For PbIF (single layer), we searched for the biaxial strain in its plane that brings the minimum direct gap to 2.68 eV, allowing a deviation of 0.01 eV, using PBE as implemented in GPAW 26.7.0. Runs are available at -1.5, -0.75, 0, +0.75 and +1.5 % and at no other settings.

Beginning at 0 %, we find 2.71 eV.

This is too high, and a single run does not tell us which way to go, so we made a second run at −0.75 %. It gives 2.75 eV.

From a straight line through the last pair of results, the target should be reached near +0.56 %. The nearest setting available to us is +0.75 %, and it yields 2.67 eV.

That result lies within the tolerance, and no further runs were needed. The search took three runs in total.